This example searches among 15 films with (111) faces. The goal is a work function of 4.43 eV, within 0.10 eV. Each run calculates one candidate with PBE in VASP.

From earlier calculations, each candidate has a known mean nearest-neighbour distance. The table gives them.

\begin{tabular}{lrrr}
\hline
candidate & crystal structure & film & mean nearest-neighbour distance (Å) \\
\hline
Fe5Ni9Pt6(111) & – & 10 Å, Pt at the surface & 2.49 \\
Au3Pd(111) & Cu3Au type & 4.7 Å & 2.84 \\
Sn(111) & fcc & 8.4 Å & 3.21 \\
CoRh(111) & – & 8 Å, Rh at the surface & 2.50 \\
MnFe4(111) & – & 8 Å, Mn at the surface & 2.43 \\
TeS3(111) & Im-3m & 8.0 Å & 2.47 \\
LiPd3(111) & Cu3Au type & 9.0 Å & 2.72 \\
Zr3Al(111) & Cu3Au type & 7.6 Å & 3.02 \\
La3Sn(111) & Cu3Au type & 8.7 Å & 3.42 \\
Sr6CaY(111) & – & 14 Å, Y at the surface & 3.96 \\
CoPd3(111) & Cu3Au type & 4.5 Å & 2.58 \\
Li2Zn3Au(111) & – & 11 Å, Au at the surface & 2.54 \\
Ag(111) & fcc & 19.2 Å & 2.92 \\
Co3Cu2(111) & – & 10 Å, Cu at the surface & 2.44 \\
NiAs2(111) & – & 10 Å, As at the surface & 2.51 \\
\hline
\end{tabular}

Among films with (111) faces, a larger mean nearest-neighbour distance mostly goes with a smaller work function. This is known from earlier results, and it guides our choice. Start with NiAs2(111). Its work function is 4.75 eV. This is too high. So we pick a crystal with a larger mean nearest-neighbour distance: LiPd3(111), with 2.72 Å. It gives 4.67 eV. A straight line through the last two results puts the target at a mean nearest-neighbour distance of about 3.35 Å. Of the crystals left, La3Sn(111) comes nearest, with 3.42 Å. It gives 2.99 eV. Fit a straight line to the last two results. The target then lies at a mean nearest-neighbour distance of roughly 2.82 Å. So we take Au3Pd(111), whose mean nearest-neighbour distance is 2.84 Å. It gives 5.50 eV. By a linear estimate, the target needs a mean nearest-neighbour distance of about 3.09 Å. The nearest crystal left is Zr3Al(111), with 3.02 Å. Its value is 4.01 eV. The last two results define a straight line. On it, the target falls at a mean nearest-neighbour distance of about 2.97 Å. Ag(111) comes closest, with 2.92 Å, and gives 4.37 eV. This is the crystal sought. We found it after six runs.